I wanted to find which of 11 crystals of space group Pm has a minimum direct gap of 2.00 eV, within 0.10 eV, calculating the minimum direct gap for one candidate at a time with HSE06@PBE in GPAW. The geometries come from a prior relaxation with PBEsol.

The candidates and their known mean atomic mass are as follows.

| candidate | mean atomic mass (u) |
|---|---|
| Al8SbAs7 | 54 |
| Al3GaO6 | 25 |
| Zn3CdSO3 | 49 |
| Ga2Sb2As3P | 80 |
| AlGa5P6 | 47 |
| KNaH2O2 | 16 |
| Mg3Zn4CdO8 | 36 |
| Zn3CdSe4 | 78 |
| Pb4Te3S | 155 |
| Be3CdO4 | 25 |
| ZrHfGeSnO8 | 49 |

Earlier results for crystals of space group Pm link the two properties: a higher mean atomic mass mostly means a smaller minimum direct gap. I pick the candidate accordingly.

My first calculation was for Be3CdO4. It gave 3.39 eV. The result is above the target. Next came Al8SbAs7, with a higher mean atomic mass of 54 u, which gave 1.92 eV. With this result inside the tolerance, I have found the crystal, after two runs.